**The band gap of crystals of space group P-43m and the selection of a candidate**

The question here is which of 9 crystals of space group P-43m has a band gap of 0.34 eV, within 0.05 eV. The band gap is calculated for one candidate at a time with PBEsol in PySCF 2.15.1. Relaxed structures were taken from a prior step with r2SCAN. The following table gives the known mean atomic mass of every candidate.

```
candidate  mean atomic mass (u)
Sn3C5                      52.0
GeSn3C4                    59.6
Ga4SbP3                    61.7
Ga4AsP3                    55.8
Si5Ge3                     44.8
GaIn3As4                   89.2
SnC7                       25.3
Zn3HgS4                    65.6
Ga4BiP3                    72.6
```

The choice of the next candidate draws on earlier results for crystals of space group P-43m: there, a higher mean atomic mass mostly accompanies a smaller band gap. Starting with Ga4AsP3, the calculation gives 1.19 eV. Too high a result points to a higher mean atomic mass, and GaIn3As4, at 89.2 u, is calculated next, yielding 0.00 eV. Drawing a straight line through the last two results places the target near a mean atomic mass of 79.7 u. The closest remaining candidate is Ga4BiP3, with 72.6 u, which yields 0.00 eV. To bring the value up, the next candidate is Ga4SbP3, whose mean atomic mass is lower at 61.7 u. The result is 0.31 eV. This crystal is therefore the one that was sought.